# Setting the strain along [11-20] under uniaxial stress to reach a chosen uniaxial stress in SiGe2Sn (P3m1)

The task is to set the strain along [11-20] under uniaxial stress so that the uniaxial stress of SiGe2Sn (P3m1) is -0.87 GPa, give or take 0.20 GPa. We use GFN1-xTB calculations in tblite. Only the following settings are possible for the runs: -2.4, -1.2, +1.2 and +2.4 %.

At -2.4 %, the first run gives -1.69 GPa.

It is known that more stretching needs more tensile stress. The current value is too low, so the next setting was -1.2 %. This run gave -0.89 GPa. This is within the tolerance, and the search is finished.